# A target volume per atom among crystals of space group Pm-3n

We look for a crystal among 13 crystals of space group Pm-3n whose volume per atom is 17.9 Å³, to within 0.2 Å³. Each candidate is calculated in turn, using PBEsol in the unnamed code. The following table gives the mean atomic mass of all candidates. These values were available before the search.

```
candidate  mean atomic mass (u)
V3Sn                         68
NiMo3                        87
Ti3Pd                        63
RhMo3                        98
AlCu3                        54
Fe3Si                        49
AlRu3                        83
Ta3Rh                       161
V3Ge                         56
Nb3Sb                       100
V3Cu                         54
V3Si                         45
V3Pb                         90
```

Earlier results for crystals of space group Pm-3n show that those with a higher mean atomic mass mostly have a larger volume per atom. This trend guides the choice of candidates.

The first candidate is Ti3Pd. Its volume per atom comes out as 15.6 Å³.

The value is below the target. The next candidate needs a higher mean atomic mass. Nb3Sb has 100 u and gives 18.0 Å³.

This matches the target of 17.9 Å³ within the tolerance. It is the crystal that was sought.